For SiO2 (I-42d) we search for the pressure that gives a density of 2.406 g/cm³ within 0.030 g/cm³. Each run is an r2SCAN calculation in VASP 6.6.1. Only 0, 2, 4 and 8 GPa are available as settings for a run.

Starting point: 0 GPa, which gives 2.212 g/cm³. Our last value was too low, and since pressure raises the density, we know where to look next. The run at 4 GPa gives 2.558 g/cm³. A straight line through the last two runs reaches the target at about 2.2 GPa. The nearest setting we can use is 2 GPa, and it gives 2.397 g/cm³. That meets the target of 2.406 g/cm³ within the tolerance, so no further runs are needed.